Which of the crystals that contain fluorine reaches the wanted band gap

The search covers 12 crystals that contain fluorine and looks for a band gap of 6.8 eV, allowing 0.3 eV. Candidates are calculated singly with PBEsol, using Quantum ESPRESSO. The table below lists the formation energy of each candidate, as known from earlier calculations.

| candidate | formation energy (eV/atom) |
|---|---|
| NaScF4 (R-3m) | −3.5464 |
| VCuBr2F (P2/m) | −0.9244 |
| Cs2InCoF6 (Fm-3m) | −2.2492 |
| Co2PF (R-3m) | −0.5828 |
| LiCu2F6 (P321) | −1.7506 |
| CsRbTiF6 (P3m1) | −3.2951 |
| Rb4I3F (Pm-3m) | −1.7644 |
| NaLiMg2F6 (Amm2) | −3.2155 |
| BaSiF6 (R-3m) | −3.6323 |
| CaF2 (Pnnm) | −3.9033 |
| Ba3In2O5F2 (I4/mmm) | −2.5731 |
| ZrNF (half-Heusler) | −2.4165 |

For crystals that contain fluorine, a higher formation energy has mostly been found together with a smaller band gap in earlier results. The search uses this to decide which candidate to calculate next.

The search starts with Rb4I3F, and the calculation gives 3.5 eV. This is too low, so the next candidate should have a lower formation energy. The choice is NaLiMg2F6, whose formation energy is −3.2155 eV/atom, and it gives 6.9 eV. The target is met by NaLiMg2F6, with 6.9 eV, and the workflow finishes after two runs.